Search over biaxial strain in the (0001) plane for a given mean nearest-neighbour distance of Mg3Sb2 (P-3m1)

The aim is to find the biaxial strain in the (0001) plane at which the mean nearest-neighbour distance of Mg3Sb2 (P-3m1) reaches 2.935 Å, to within 0.006 Å. This is answered with LAK calculations in VASP. The set of permitted settings is limited to -3, -1.5, 0, +1.5 and +3 %, and any run must use one of these.

The search begins at 0 %, where the value is 2.910 Å. The value so far is too low. Since stretching a crystal usually moves its atoms apart, the next setting lies on the side this indicates, and +3 % gives 2.966 Å. Fitting a straight line to the last two results puts the target at roughly +1.3 %. The closest setting that can be used is +1.5 %, and it gives 2.938 Å. The result is within tolerance, which concludes the search.

The runs described above are listed in the table below in the order in which they were carried out.

| strain (%) | mean nearest-neighbour distance (Å) |
|---|---|
| 0 | 2.910 |
| 3 | 2.966 |
| 1.5 | 2.938 |